The goal is a mean nearest-neighbour distance of 2.192 Å, within 0.020 Å, and the candidates are 15 crystals that contain zinc. Calculations with SCAN in GPAW are done for one candidate at a time. The following table gives the mean atomic mass of every candidate. These values are known beforehand.

| candidate | structure | mean atomic mass (u) |
|---|---|---|
| Cs2CaZnBr6 | Fm-3m | 85 |
| Mg3ZnO4 | Pm-3m | 25 |
| Zn2Be2SeS3 | P3m1 | 40 |
| CdZnS2 | P-4m2 | 60 |
| ZrZn2 | cubic Laves | 74 |
| ZnCr2Se4 | spinel | 69 |
| Zn2Cd2SeS3 | P3m1 | 66 |
| Zn4Te2SeS | P-42m | 78 |
| ZnSe | P6_222 | 72 |
| ZnBeS2 | P-4m2 | 35 |
| Zn4SeS3 | P-43m | 55 |
| ZnCu2GeSe4 | I-42m | 73 |
| ZnO | rock salt | 41 |
| ZnCdTe2 | P3m1 | 108 |
| Li2Zn2AsP | P-4m2 | 42 |

Since earlier results for crystals that contain zinc mostly pair a higher mean atomic mass with a larger mean nearest-neighbour distance, the mean atomic mass of each candidate serves as a guide to its mean nearest-neighbour distance.

We start with Zn4Te2SeS, which gives 2.448 Å.

This is too high, so the next candidate has a lower mean atomic mass: Zn4SeS3, whose mean atomic mass is 55 u. It gives 2.345 Å.

Since the value is too high, the next choice is Zn2Be2SeS3, with a lower mean atomic mass of 40 u. The result is 2.195 Å.

The result lies within the tolerance, which makes this the crystal the search set out to find.